### Control of density in Ta3Re7 (P3m1) by pressure

Using SevenNet 0.13.0 at the SevenNet-0 level, we search for the pressure at which Ta3Re7 (P3m1) attains a density of 19.39 g/cm³, to within 0.03 g/cm³. The settings considered here are limited to 0, 2, 4 and 6 GPa.

Starting at 6 GPa, we obtain 19.45 g/cm³. The result to date is too high. It is established that pressure raises the density, so the search continues with 2 GPa, for which a value of 19.20 g/cm³ is obtained. The target lies between the results at 2 GPa and 6 GPa, so the next run is at 4 GPa, which yields 19.32 g/cm³. Neither of the neighbouring settings 4 GPa and 6 GPa reproduces 19.39 g/cm³ within the tolerance, although their results lie on either side of it. The closest value, 19.45 g/cm³, is that of 6 GPa. A linear estimate between the two places the target at about 5.1 GPa.